### Crystals of space group C2 screened by density

Which of 13 crystals of space group C2 has a density of 5.744 g/cm³, within 0.100 g/cm³? Candidates are calculated one by one with PBE+D3(BJ) in VASP. Known in advance, the mean atomic mass of each candidate is listed below:

| candidate | mean atomic mass (u) |
|---|---|
| TeSe5 | 87.08 |
| TeSe11 | 83.02 |
| CdCu2SnS4 | 60.81 |
| InCuP2O6 | 33.63 |
| TiRhCl6 | 45.43 |
| GaPTe2S2 | 70.00 |
| SeS11 | 35.97 |
| AgSbP2Se6 | 76.54 |
| KLiH2O2 | 13.34 |
| Si3GeC2O4 | 24.49 |
| CdCu2SnSe4 | 84.26 |
| TiCdCl6 | 46.62 |
| CdCu2SnO4 | 52.78 |

Among crystals of space group C2, those with a higher mean atomic mass mostly have a higher density, according to earlier results. The choice follows that.

First up: Si3GeC2O4. Result: 3.668 g/cm³.

Too low. A crystal with a higher mean atomic mass comes next: CdCu2SnS4, at 60.81 u. It gives 5.758 g/cm³.

The search ends here, after two runs. This crystal is the one sought.